Using PBEsol as run in GPAW 26.7.0, calculations are performed for VC (rock salt) at several values of the biaxial strain in the (001) plane until its in-plane stress lies within 1.000 GPa of −6.746 GPa. For this question, the available settings are -1.6, -0.8, +0.8 and +1.6 %. Runs at any setting in between cannot be made.

As a starting point, a run at +1.6 % yields 11.355 GPa.

So far the value is too high. Since more stretching needs more tensile stress, the next setting should lie on the side that corrects this, and −0.8 % was chosen. It gave −6.529 GPa. This is within the tolerance, and the search ends here after two runs.